### Screening crystals of four elements by estimated Vickers hardness

This entry identifies which of 11 crystals of four elements has an estimated Vickers hardness of 7.21 GPa, within 0.80 GPa. It calculates the estimated Vickers hardness for one candidate at a time with PBEsol in VASP 6.6.1.

The following table gives the mean nearest-neighbour distance of each candidate from earlier calculations.

| candidate | mean nearest-neighbour distance (Å) |
|---|---|
| AlGa2As2P (I-4m2) | 2.4115 |
| Al2InAsP2 (I-4m2) | 2.4222 |
| In2BSbAs2 (Imm2) | 2.3064 |
| AlGa5As2N4 (P3m1) | 2.0205 |
| InB2PN2 (I-4m2) | 1.8178 |
| AlGa2PN2 (P3m1) | 2.0038 |
| AlGaIn2As4 (P3m1) | 2.5045 |
| GaB2PN2 (I-4m2) | 1.7722 |
| AlB2PN2 (I-4m2) | 1.7656 |
| AlGaInP3 (Cm) | 2.3850 |
| Al2GaAsN2 (I-4m2) | 2.0304 |

In earlier results for crystals of four elements, the estimated Vickers hardness is mostly lower when the mean nearest-neighbour distance is larger. The candidates are chosen with this in mind.

The first result, for AlGa2PN2, is 9.56 GPa.

Since the value lies above the target, the search picks Al2GaAsN2, whose mean nearest-neighbour distance of 2.0304 Å is larger. It gives 8.46 GPa.

Too high. A candidate with a larger mean nearest-neighbour distance follows, namely AlGaInP3 at 2.3850 Å, and yields 6.42 GPa.

This matches the target of 7.21 GPa, and the search ends after three runs.